For TiTeS (single layer), I searched for the biaxial strain in its plane that gives a mean nearest-neighbour distance of 2.522 Å within 0.001 Å, using calculations with PBEsol in VASP. Runs were possible only at 0, +1, +2 and +3 %, so I had to choose from these values.

At +1 %, where I began, the value came out as 2.516 Å.

Because stretching a crystal usually moves its atoms apart, and my value was too low, I tried +2 % next and obtained 2.522 Å.

Because this result is within the tolerance of the target, I did not need any further runs.